**Choosing pressure to set the lattice parameter a of WMoS4 (C2/m)**

I search for the pressure that brings the lattice parameter a of WMoS4 (C2/m) to 24.404 Å ± 0.060 Å, calculating with PBE+D3(BJ) in the unnamed plane-wave code. Available settings: 0, 1.5, 3 and 6 GPa. Calculations at other settings are not possible.

My first run is at 6 GPa. It gives 23.648 Å. The value so far is too low. Since pressure usually shortens the lattice parameters, I moved to 3 GPa, which gives 24.096 Å. From a straight line through the last two points, the target lies at roughly 0.9 GPa. I use 1.5 GPa and get 24.406 Å. That is within the tolerance, so the search ends here.